### Setting the density of CuIr2 (I4/mcm) by biaxial strain in the (001) plane

At what biaxial strain in the (001) plane does the density of CuIr2 (I4/mcm) come to 18.53 g/cm³, to within 0.04 g/cm³? I looked for it with PET-OMAD-S, run in UPET. The runs are limited to -2, -1, 0, +1 and +2 %.

At -1 %, the first result is 18.71 g/cm³. Right now the value is too high. Since stretching a crystal usually lowers its density, I moved to +1 %. The value there is 18.30 g/cm³. The linear estimate from the last two runs is about -0.1 %. I used 0 %, the closest setting, and got 18.51 g/cm³. That result meets the target within the tolerance. No further runs are needed.